Target: transverse speed of sound of 2.60 km/s for Nb (bcc), within 0.06 km/s. Setting to vary: share of Nb replaced by W. Calculations with PBEsol in VASP 6.6.1. Settings are limited to 25, 50, 75 and 100 %. Other values cannot be run.

First run at 50 %: 2.48 km/s. Too low. Probe at 100 % to find the direction. It gives 2.85 km/s. By a straight line through the last two points, the target lies at about 66 %. The run at 75 %, the closest setting available, gives 2.80 km/s. No setting meets the target. The target of 2.60 km/s lies between the results for 50 % and 75 %. Neither result is within the tolerance. The closest is 50 %, with 2.48 km/s. A straight line between the two results reaches 2.60 km/s at about 59 %.